Screening of crystals that contain boron for a set maximum zone-centre phonon frequency without LO shift

PET-MAD-S 1.6 calculations in UPET are run one candidate at a time to find which of 16 crystals that contain boron has a maximum zone-centre phonon frequency without LO shift of 570.81 cm⁻¹, within 30.00 cm⁻¹. From earlier calculations, the bulk modulus is known for every candidate:

| candidate | structure | bulk modulus (GPa) |
|---|---|---|
| GaB4As2N3 | R3m | 187.90 |
| Al3B5As4N4 | Cm | 73.78 |
| AlB4As2P3 | R3m | 121.91 |
| Al3B2As2P3 | R3m | 94.67 |
| In2BAs2N | P3m1 | 80.66 |
| InBBiAs | R3m | 59.14 |
| Al3GaB2N6 | P3m1 | 231.71 |
| InB5N6 | Cm | 247.87 |
| AlIn3B2P6 | Cm | 84.34 |
| In3BAs2P2 | Cm | 69.60 |
| Al2BAsP2 | Imm2 | 92.00 |
| Ga2InB3N6 | P3m1 | 227.03 |
| Ga6BSb7 | R3m | 53.32 |
| GaBP2 | Ima2 | 113.61 |
| InB5Sb4As2 | P3m1 | 93.44 |
| B3PN2 | Imm2 | 254.70 |

Among crystals that contain boron, a higher bulk modulus has mostly gone with a higher maximum zone-centre phonon frequency without LO shift in earlier results. The search uses this as a guide.

1. First, InB5N6 is calculated, giving 1276.47 cm⁻¹.
2. Al3B5As4N4 follows, as its bulk modulus of 73.78 GPa is lower and the last result was too high. The result is 1474.59 cm⁻¹.
3. With Al3B5As4N4, the result moved away from the target, against expectation from bulk modulus. Other factors play a part, and the search goes on. Since the result is too high, Ga6BSb7 is chosen for its lower bulk modulus (53.32 GPa). It gives 536.32 cm⁻¹.
4. From a linear estimate through the last two results, the target lies near a bulk modulus of 54.07 GPa. The closest remaining candidate is InBBiAs, at 59.14 GPa, giving 591.72 cm⁻¹.

This matches the target of 570.81 cm⁻¹ within the tolerance, and after four runs the crystal sought has been found.